The target was a band gap of 1.65 eV, with a tolerance of 0.10 eV, and the candidates were 10 crystals of four elements. Each run used TPSS in VASP 6.6.1 and covered a single candidate. We took the crystal structures as previously relaxed with PBE.

Before any runs were made, the mean atomic mass of every candidate was available, and the table listed it.

<table>
<tr><th>candidate</th><th>structure</th><th>mean atomic mass (u)</th></tr>
<tr><td>Sr2ZrSnO6</td><td>P4/mbm</td><td>48.12</td></tr>
<tr><td>Ag5HgSbO6</td><td>P-31c</td><td>73.67</td></tr>
<tr><td>Pt3Ge3BC</td><td>Amm2</td><td>103.24</td></tr>
<tr><td>La2ScFeO6</td><td>P4/mmm</td><td>47.46</td></tr>
<tr><td>La2FeBiO6</td><td>P-6m2</td><td>63.86</td></tr>
<tr><td>CsRbSnBr6</td><td>F-43m</td><td>90.72</td></tr>
<tr><td>MgZn2SnO4</td><td>P-42m</td><td>42.22</td></tr>
<tr><td>CoNi3Pt4Si8</td><td>Pm</td><td>77.50</td></tr>
<tr><td>NaLaZr2O6</td><td>Imm2</td><td>44.03</td></tr>
<tr><td>SiGe2SnO8</td><td>P-1</td><td>35.00</td></tr>
</table>

For crystals of four elements, earlier results indicated that a higher mean atomic mass mostly went with a smaller band gap. We used this to choose among the candidates.

The search started with La2ScFeO6. Its band gap was 0.00 eV. Since the value was below the target, the search moved to a lower mean atomic mass with SiGe2SnO8, at 35.00 u, which gave 1.60 eV. This crystal fell within the tolerance, so the search was complete after two runs.